A worked example: setting the density of MnCo2Si (Heusler) through the biaxial strain in the (001) plane

Here the aim is to adjust the biaxial strain in the (001) plane until the density of MnCo2Si (Heusler) comes within 0.02 g/cm³ of 7.69 g/cm³. Each run is a calculation with PBEsol in Quantum ESPRESSO. Only the settings -2.4, -1.2, 0, +1.2 and +2.4 % are available for the calculations.

The first run, at 0 %, gives 7.77 g/cm³. The value so far is too high. We know that stretching a crystal usually lowers its density, so the next setting to try is +1.2 %. It gives 7.69 g/cm³. This lies within the tolerance, and we stop the search at this point.